At which biaxial strain in the (110) plane does the volume per atom of CsPbBr2Cl (P4/mmm) reach 37.68 Å³, within 0.07 Å³? Calculations with LDA in the unnamed code are used to answer this question. Calculations are available only at the following settings: -2, -1, 0, +1 and +2 %.

At 0 %, the starting point, the calculation returns 36.99 Å³. It is well established that stretching a crystal usually gives it more volume. As the current result was too low, the setting +2 % was the sensible next choice, and it returned 37.68 Å³. This meets the target within the tolerance, and two runs were needed in all.